Among 12 crystals of four elements, we look for one whose volume per atom is 10.4 Å³, allowing 0.5 Å³. Each candidate's volume per atom is calculated in turn using PBEsol in the unnamed plane-wave code. What we know beforehand is the mean atomic mass of every candidate, listed here:

```
candidate            mean atomic mass (u)
Ba2LaTaO6 (Fm-3m)                    69.1
Zn6Te2SeS3 (Pmm2)                    68.6
GaInSbN (Pmc2_1)                     80.1
ZrSi3Ge2C2 (P3m1)                    43.1
Ca4ZrHf3S12 (Pm)                     58.6
ZrTiMoN3 (I4mm)                      46.2
Sc2Au2GeSn (P-4m2)                  112.5
Li2GaBO4 (C2/m)                      19.8
Sc3Al3Ga2Pt (P-62m)                  61.1
KScNb2O6 (P4/mmm)                    36.6
ZnCdSn2O4 (Pmm2)                     59.9
Hg2SnPbS4 (Cmmm)                    106.9
```

For crystals of four elements, earlier results indicate that the mean atomic mass and the volume per atom mostly rise together, with a higher mean atomic mass going with a larger volume per atom. We let this guide the search.

The search starts with KScNb2O6, for which the result is 12.5 Å³.

Since the result is above the target, we turn to a crystal with a lower mean atomic mass, namely Li2GaBO4 (19.8 u). It gives 10.1 Å³.

We have therefore found the crystal in question and can stop here.